This part of the work searches over pressure for Na2S (P6_3/mmc) until its density matches 2.219 g/cm³ to within 0.020 g/cm³, using PBE calculations in VASP. Runs are only possible at 0, 2, 4 and 8 GPa.

The first run, at 8 GPa, gives 2.532 g/cm³. Our current value is too high, and pressure raises the density. That tells us which side to search, so the next setting was 2 GPa, giving 2.232 g/cm³. With that inside the tolerance, we can stop. The search used two runs altogether.